A wanted formation energy among crystals of space group P4/mmm

We look for a formation energy of -1.777 eV/atom, within 0.100 eV/atom, among 10 crystals of space group P4/mmm. Each candidate is calculated in turn with r2SCAN in the unnamed code.

Earlier calculations give the following values of mean nearest-neighbour distance for the candidates.

```
candidate   mean nearest-neighbour distance (Å)
Ti2SiPbO6                                2.0907
KLaTi2O6                                 2.0984
Mg2ZnCdSe4                               2.7510
Zr3NbN4                                  2.2448
Pt5Rh                                    2.7410
KSrZr2O6                                 2.2486
HfNbCN                                   2.2460
Sn4Te2SeS                                3.0824
AgRu3                                    2.6527
ZnNiCu2                                  2.5078
```

In previous results for crystals of space group P4/mmm, the formation energy is mostly higher when the mean nearest-neighbour distance is larger. That trend guides which candidate to try.

The search begins with Ti2SiPbO6, whose formation energy is -2.197 eV/atom. Below the target. Next is Zr3NbN4, with a mean nearest-neighbour distance of 2.2448 Å, which is larger. The calculation gives -1.732 eV/atom. The result is within the tolerance. This is the crystal we were searching for.